For MnSb (NiAs type), the density depends on the share of Sb replaced by As. The search seeks a density of 6.91 g/cm³, within 0.02 g/cm³. The calculations use GPAW with PBE. Calculations are available only at 0, 25, 50, 75 and 100 %.

A first calculation at 50 % yields 7.07 g/cm³. The result is too high. A second run at 0 % shows the direction. It gives 7.27 g/cm³. By a linear estimate, the target lies at about 90 %. The run is made at 100 %, the nearest possible setting. It yields 6.79 g/cm³. A linear estimate from the last two runs puts the target near 75 %. The closest setting is 75 %, which gives 6.91 g/cm³. The result lies within the tolerance. No further runs were needed.